## Search over biaxial strain in the (100) plane for a target density of ZrHf3O8 (Pmm2)

Target: a density of 9.559 g/cm³ (within 0.010 g/cm³) for ZrHf3O8 (Pmm2). The biaxial strain in the (100) plane is varied and each setting is calculated with PET-OMAD-S+D3(BJ) in UPET 0.3.1. The entries for this crystal cover 0, +0.75, +1.5 and +2.25 % and no other settings.

First run: 0 %, giving 9.750 g/cm³.

The last result is too high. As stretching a crystal usually lowers its density, the next candidate is +0.75 %, whose run gives 9.656 g/cm³.

The last two results, joined by a straight line, point to about +1.52 %. At +1.5 %, the nearest setting, the result is 9.565 g/cm³.

With this run the target of 9.559 g/cm³ is reached within the tolerance, after three runs in all.